At which pressure does the change in volume per atom of Mo3Ge (Pm-3n) reach -1.15 %, within 0.08 %? To answer this I ran calculations with r2SCAN in VASP. Only the settings 1.5, 3, 4.5 and 6 GPa can be run, and no values in between.

A first run at 4.5 GPa gave a value of -1.70 %. This value is too low. As one run does not show which way to go, I tried 6 GPa next, which gave -2.23 %.

On a straight line through the two latest runs, the target falls at about 2.9 GPa. The run at 3 GPa, the closest available, gave -1.15 %. As this is within the tolerance, no further runs were needed. The search took three runs in total.

For completeness, the table below gives every run, in the order in which it was carried out.

```
pressure (GPa),change in volume (%)
4.5,-1.70
6,-2.23
3,-1.15
```